### Finding a crystal with a target minimum direct gap among crystals of space group I-4

The aim was to find, among 12 crystals of space group I-4, a crystal whose minimum direct gap is 4.74 eV to within 0.10 eV. Each candidate was calculated separately using r2SCAN in VASP.

The volume per atom of each candidate is known from earlier calculations and is listed below.

| candidate | volume per atom (Å³) |
|---|---|
| InCu2BSe4 | 20.600 |
| LiSiBSe4 | 21.813 |
| GeCS4 | 19.801 |
| ZnAg2SiTe4 | 29.836 |
| AlGaAg2Te4 | 30.668 |
| MgCuAgSiS4 | 19.988 |
| ScHf2TaO8 | 10.897 |
| HfGe5Pb4 | 31.182 |
| Ga2HgTe4 | 32.714 |
| AlSbO4 | 19.055 |
| ZrHfGe2O8 | 10.380 |
| ZrHfTiGeO8 | 10.521 |

The choice of the next candidate is guided by earlier results for crystals of space group I-4, in which a larger volume per atom mostly coincided with a smaller minimum direct gap.

The first candidate is InCu2BSe4, with a calculated minimum direct gap of 0.97 eV.

The value is too low. Moving to a smaller volume per atom, the next candidate was ZrHfGe2O8, with 10.380 Å³, and it gave 4.81 eV.

That matches the target of 4.74 eV, so this crystal is the one looked for.